The task is to find which of 12 crystals of space group P3m1 has a minimum direct gap of 0.396 eV, within 0.080 eV. Single-candidate runs with PW91 in Quantum ESPRESSO 7.5 are used. The calculations used structures previously relaxed with PBEsol.

The following table gives the mean atomic mass, known beforehand, for every candidate.

\begin{tabular}{lr}
\hline
candidate & mean atomic mass (u) \\
\hline
Al3SbAs2 & 58.76 \\
ScInN2 & 46.95 \\
MgZn2S3 & 41.87 \\
ScGaN2 & 35.67 \\
In3BN4 & 51.41 \\
TiSiC2 & 24.99 \\
ScAlN2 & 24.99 \\
YAlN2 & 35.98 \\
AlGaInP3 & 50.74 \\
ScBN2 & 20.95 \\
Mg2HgTe2Se & 97.23 \\
AlIn2AsP2 & 65.58 \\
\hline
\end{tabular}

Trend for crystals of space group P3m1 from earlier results: higher mean atomic mass, mostly smaller minimum direct gap. The search follows this trend.

The first candidate is MgZn2S3. Its minimum direct gap comes out as 2.355 eV.

This is too high, so a crystal with a higher mean atomic mass is next: Mg2HgTe2Se, with a mean atomic mass of 97.23 u. It gives 0.437 eV.

This meets the target within the tolerance, and the search among the crystals ends here.